Among 9 crystals of space group P2/m, we want one whose degree of spin polarisation near the Fermi level comes to 35.1 %, within 3.0 %. The calculations use PBEsol in SIESTA, one candidate at a time. Keep in mind that the structures were first relaxed with PBE, and only then were the values calculated with another method.

Before we start, the table shows the known mean atomic mass of every candidate.

| candidate | mean atomic mass (u) |
|---|---|
| Li2VInO4 | 30.45 |
| CoNiCu2 | 61.18 |
| Mn2CoNi | 56.88 |
| NaCr2S4 | 36.46 |
| Fe2CoNi | 57.33 |
| Li2ScVO4 | 21.72 |
| NaFe2S4 | 37.56 |
| FeCoNi | 57.82 |
| Li2VGaO4 | 24.82 |

We can use a trend seen in earlier results for crystals of space group P2/m. Those with a higher mean atomic mass mostly have a lower degree of spin polarisation near the Fermi level, which tells us where to look.

1. Our first candidate, Li2ScVO4, gives 100.0 %.
2. Since the result is too high, the next candidate should have a higher mean atomic mass. We take Mn2CoNi (56.88 u) and get 10.1 %.
3. To bring the value up, we go to a crystal with a lower mean atomic mass: NaFe2S4, at 37.56 u. This gives 97.3 %.

Here the search comes to an end without a hit. To see why, look at the range: based on what we have computed and the rule behind the search, the mean atomic mass should sit between 37.56 u and 56.88 u. Every candidate still left lies outside it. Of the crystals we did compute, Mn2CoNi came closest, with 10.1 %.